For Ca2FeCuO4 (P4/mmm), the volume per atom is to be brought to 11.737 Å³ within 0.030 Å³ by choosing the biaxial strain in the (001) plane. Runs use PBEsol in VASP 6.6.1. Calculations are limited to 0, +1.2, +2.4 and +3.6 %.

At +2.4 %, the first calculation gives 11.966 Å³. So far the result is too high. It is known that stretching a crystal usually gives it more volume. The search therefore moves to +1.2 %, which gives 11.745 Å³. This lies close enough to the target of 11.737 Å³, and the search stops after two runs.